### The maximum zone-centre phonon frequency without LO shift of crystals that contain strontium: locating a target value

The task is to find, among 14 crystals that contain strontium, a crystal whose maximum zone-centre phonon frequency without LO shift is 419 cm⁻¹. A deviation of 40 cm⁻¹ is allowed. The calculations use PET-OMat-S in UPET, one crystal after another.

The mean atomic mass of each candidate is already known. It is listed below.

| candidate | structure | mean atomic mass (u) |
|---|---|---|
| LiSrH3 | cubic perovskite | 19.5 |
| BaSrZr2Te6 | P-6m2 | 117.3 |
| SrZrZn4Sb4 | P2/m | 92.7 |
| Sr2ScVO6 | P4/mmm | 36.7 |
| Sr2CaMgCu4Sb4 | C2/m | 81.7 |
| SrNb2C2 | P2/m | 59.5 |
| Sr2NiWS6 | Fm-3m | 61.0 |
| Sr3SiSe | P3m1 | 74.0 |
| Sr2CdTeS6 | I4/m | 60.8 |
| SrZrTiFeO6 | F-43m | 37.9 |
| SrZrC4 | C2/m | 37.8 |
| KSrAl7Ge | P4mm | 38.8 |
| SrZnTeSe | R3m | 89.9 |
| SrPbP | P-6m2 | 108.6 |

Earlier results for crystals that contain strontium show that those with a higher mean atomic mass mostly have a lower maximum zone-centre phonon frequency without LO shift. We use this to choose the next candidate.

For SrPbP, the first candidate, we get 171 cm⁻¹. The result lies below the target. So we turn to SrZrZn4Sb4, which has a lower mean atomic mass of 92.7 u. Its value is 177 cm⁻¹. The value is below the target. The next candidate should have a lower mean atomic mass. We take Sr3SiSe, whose mean atomic mass is 74.0 u. The result is 255 cm⁻¹. A straight line through the last two results puts the target at a mean atomic mass of about 34.7 u. Of the crystals left, Sr2ScVO6 comes nearest, with 36.7 u. It gives 733 cm⁻¹. Draw a straight line through the last two points. It meets the target near a mean atomic mass of 61.2 u. The closest remaining candidate is Sr2NiWS6 (61.0 u). The result is 431 cm⁻¹. The search ends here, since this crystal is the one we looked for.